Locating a crystal of required volume per atom among crystals of space group R-3m

Problem: from 11 crystals of space group R-3m, find a crystal with a volume per atom of 29.229 Å³ (tolerance 0.800 Å³). The volume per atom is computed with rev-vdW-DF2 in VASP 6.6.1 for one candidate at a time. The mean atomic mass of each candidate is known beforehand. The values are:

| candidate | mean atomic mass (u) |
|---|---|
| O | 16.00 |
| NaSbS2 | 52.22 |
| Sn4P3 | 81.11 |
| KScO2 | 29.01 |
| MgTe | 75.95 |
| PtSbTe3 | 139.93 |
| NaAl2As2 | 45.36 |
| NbPC | 45.30 |
| CoBi2Te4 | 141.04 |
| SnPbBr4 | 107.59 |
| AlGaAu6H12 | 64.53 |

For crystals of space group R-3m, earlier results indicate that a higher mean atomic mass mostly goes with a larger volume per atom. The search uses this relation. The search begins with Sn4P3, and the result is 23.530 Å³. A candidate with a higher mean atomic mass should bring the value up. The next one is PtSbTe3, whose mean atomic mass is 139.93 u, and it gives 27.399 Å³. The last value is too low. Choosing a higher mean atomic mass leads to CoBi2Te4, with a mean atomic mass of 141.04 u, which gives 29.022 Å³. With a result this close to 29.229 Å³, this crystal is the one looked for, and the search is complete.